### Screening crystals of two elements for a specified maximum lasting d-shell moment

Calculations with PBEsol+DMFT in w2dynamics were used to find, among 12 crystals of two elements, one whose maximum lasting d-shell moment is 2.343 μB, within 0.100 μB. One candidate was calculated at a time. The crystal structures had been relaxed with PBEsol before these calculations were made. The calculations assume a paramagnet at 600 K. Listed below is the maximum instantaneous d-shell moment of each candidate, taken from earlier calculations.

```
candidate    structure  max. instantaneous moment of a d shell (μB)
NbCo2      cubic Laves                                        1.752
FeCo         CsCl type                                        2.619
FeCo5            P-62m                                        2.229
Mn3Ge            Pm-3n                                        2.222
Ti8Cr           I4/mmm                                        1.993
MnNi         CsCl type                                        3.686
VO2             rutile                                        1.571
MoN             P6_3mc                                        1.652
Au4Mo             C2/m                                        2.363
Co3Cu5            P2/m                                        1.646
Mn4Pt5          I4/mmm                                        3.925
Co4Pt5          I4/mmm                                        1.781
```

The candidates were chosen with the help of earlier results for crystals of two elements, in which a larger maximum instantaneous d-shell moment mostly goes together with a larger maximum lasting d-shell moment. The first candidate taken was Co4Pt5, and its maximum lasting d-shell moment came out as 1.221 μB. Too low a result was obtained, and the next candidate, FeCo, was picked for its larger maximum instantaneous d-shell moment of 2.619 μB. Its result is 2.318 μB. This lies within the tolerance, and the search was stopped after two runs, with this crystal as the result.